At what biaxial strain in the (0001) plane is the minimum direct gap of Al2Ga3InN6 (P3m1) equal to 1.04 eV, within 0.01 eV? PBE calculations in GPAW 26.7.0 give the answer. Before these calculations, each structure was relaxed with PBEsol. The search is limited to -2.25, -1.5, -0.75 and 0 %, as runs at other settings are not possible.

First run: 0 %, result 1.08 eV. Starting at the extreme setting left a value that is too high. Every remaining setting lies on one side. The next run uses -1.5 % and gives 1.01 eV.

The last two results, joined by a straight line, hit the target at about -0.86 %. A run at -0.75 %, the nearest setting, gives 1.05 eV. The result lies within the tolerance, so no further run is needed.